## Selecting a crystal by work function from a set of films that contain silver

We want to find, among 11 films that contain silver, a crystal with a work function of 4.313 eV, allowing 0.020 eV either way. The work function is calculated one candidate after another with PBEsol in CP2K.

The table below lists, for each candidate, the mean nearest-neighbour distance obtained in earlier calculations.

```
candidate	crystal structure	film	mean nearest-neighbour distance (Å)
In2Ag2Sn(0001)	–	12 Å, Sn at the surface	2.8472
Al5Ag(100)	C2/m	21.2 Å	2.8285
InAg2(001)	–	7 Å, Ag at the surface	2.8539
In3Ag2(0001)	–	12 Å, In at the surface	2.8778
AgAu2Sn(10-10)	–	8 Å, Ag at the surface	2.7173
In2Ag2Sb(0001)	–	12 Å, Sb at the surface	2.8481
CoAgAs4(010)	P2_1/c	12.0 Å	2.3351
CuAg2Sn(100)	Pmmn	6.9 Å	2.8134
AlIn2Ag2(0001)	–	12 Å, Al at the surface	2.8045
NiCuAgSn(100)	Pmn2_1	6.5 Å	2.5936
Ag4Au3Sn8(001)	–	10 Å, Ag at the surface	2.7533
```

For films that contain silver, earlier results indicate that mean nearest-neighbour distance and work function mostly run against each other. A larger mean nearest-neighbour distance tends to mean a smaller value of work function, and we let this steer the search.

First we calculate InAg2(001) and obtain a work function of 4.005 eV. We are below the target and therefore move to a smaller mean nearest-neighbour distance. For NiCuAgSn(100), at 2.5936 Å, we find 4.508 eV. Joining the last two results by a straight line, we expect the target near a mean nearest-neighbour distance of 2.6945 Å. The closest remaining candidate is AgAu2Sn(10-10), at 2.7173 Å, which yields 4.574 eV. With AgAu2Sn(10-10) the value moved the wrong way, which shows that the mean nearest-neighbour distance is not the only thing that matters. We carry on. Since the result is too high, we choose In2Ag2Sn(0001), whose mean nearest-neighbour distance of 2.8472 Å is larger. The calculation gives 4.022 eV. A linear estimate from the last two points places the target at a mean nearest-neighbour distance of roughly 2.7787 Å. We therefore take Ag4Au3Sn8(001) (2.7533 Å), the nearest of those left, and obtain 4.329 eV. This crystal is therefore the one we were looking for.